### The defect formation energy across point defects in crystals that contain nitrogen: looking for a given value

This section searches 14 point defects in crystals that contain nitrogen for one with a defect formation energy of 4.75 eV. A deviation of 0.30 eV is allowed. Each candidate is calculated separately with r2SCAN in VASP. We begin with known values. The following table gives the maximum shift of a host atom of each candidate from earlier calculations.

```
candidate   crystal structure                                               defect  max. shift of a host atom (Å)
Sc2AlInN4                Pmm2                  Al-on-In antisite, cell of 32 atoms                          0.144
SrN2                   I4/mmm                         Sr vacancy, cell of 23 atoms                          0.055
TiWN2                    Pmm2                          W vacancy, cell of 31 atoms                          0.141
YSc3Al2N6                P3m1            N vacancy (site 5 of 6), cell of 47 atoms                          0.065
VMoN2                   P-3m1                   Mo-on-V antisite, cell of 36 atoms                          0.055
Zr2HfTiN4                 R3m                     B interstitial, cell of 33 atoms                          0.492
InAlN2                   P3m1  N vacancy (next to 3 Al and 1 In), cell of 35 atoms                          0.337
Al6As3PN2                P31m                    P-on-N antisite, cell of 36 atoms                          0.343
Hf3CN2                   C2/m                    N-on-C antisite, cell of 24 atoms                          0.025
Hf4C3N                  Pm-3m                    N-on-C antisite, cell of 32 atoms                          0.021
Al4In2P5N                  Cm           Al vacancy (site 3 of 4), cell of 23 atoms                          2.079
ScInN2                   R-3m  N vacancy (next to 3 In and 3 Sc), cell of 31 atoms                          0.086
Sc3GaIn4N8               P3m1            N vacancy (site 7 of 8), cell of 47 atoms                          0.194
ZrHf2CN2                P-3m1                         Zr vacancy, cell of 23 atoms                          0.098
```

We use a trend to guide the search. For point defects in crystals that contain nitrogen, earlier results link a larger maximum shift of a host atom to a higher defect formation energy in most cases. The first candidate is the N vacancy in InAlN2. Its defect formation energy comes out as 4.40 eV. This is too low. The next choice is the P-on-N antisite in Al6As3PN2, which has a larger maximum shift of a host atom of 0.343 Å. Its result is 0.60 eV. For the P-on-N antisite in Al6As3PN2, the value went further from the target. This does not fit the rule of thumb. The maximum shift of a host atom alone does not decide the result. I continued the search. Since the value is too low, the search moves to a larger maximum shift of a host atom. The next candidate is the B interstitial in Zr2HfTiN4, with 0.492 Å. It gives 4.85 eV. The result lies within the tolerance. This crystal is the answer, found after three runs.